Our goal here: a mean nearest-neighbour distance of 2.510 Å for GaAs (zinc blende), within 0.006 Å, by choosing the right share of Ga replaced by In. All runs are done with PBE in GPAW. The available settings are 0, 25, 50, 75 and 100 %. Nothing in between can be computed.

At 100 %, our first calculation gives 2.673 Å. The first run used the setting at one end of the range, and its result was already too high. That leaves only the settings on one side, so the next run uses 50 %, which gives 2.556 Å. The linear estimate from the last two runs is about 30 %. At 25 %, the nearest available setting, we get 2.529 Å. From the last two runs, a linear estimate puts the target at roughly 7 %. We run at 0 %, as close as we can get, and obtain 2.497 Å. Between 0 % and 25 % there is no further setting to try, and neither of them lands within the tolerance of the target. Of the two, 0 % comes closest with 2.497 Å. If we draw a straight line between the results, 2.510 Å is reached at about 10 %.